What biaxial strain in the (001) plane brings the strain normal to the plane of PdSi (Pnma) to −0.76 %? We accept anything within 0.20 % and find it with PBE calculations in VASP. Keep in mind that runs are possible only at -1.5, -0.75, +0.75 and +1.5 %, and at no other setting.

We begin at −0.75 %, which gives 0.76 %. The result is too high. It helps to recall that a crystal that is stretched in a plane usually gets thinner across it. Following that, we try +1.5 %, which gives −1.46 %. A straight line through the last two runs reaches the target at about +0.79 %. The nearest setting we can use is +0.75 %, and it gives −0.74 %. This result is close enough to the target of −0.76 %, which ends the search.